To find the share of Na replaced by Li at which NaI (rock salt) has a mean nearest-neighbour distance of 3.2637 Å within 0.0100 Å, runs at several settings are calculated with PBE in Quantum ESPRESSO. Calculations are available only at 0, 25, 75 and 100 %.

The calculation at 100 %, the first in the series, gives 3.0094 Å.

At the first setting, which lies at the edge of the range, the value was too low. The search continues on the only side left, with 25 %, and the result is 3.2132 Å.

The last two runs, joined by a straight line, point to about 6 %. The nearest setting on offer is 0 %. It gives 3.2682 Å.

The result is within the tolerance, and with that the search is complete after three runs.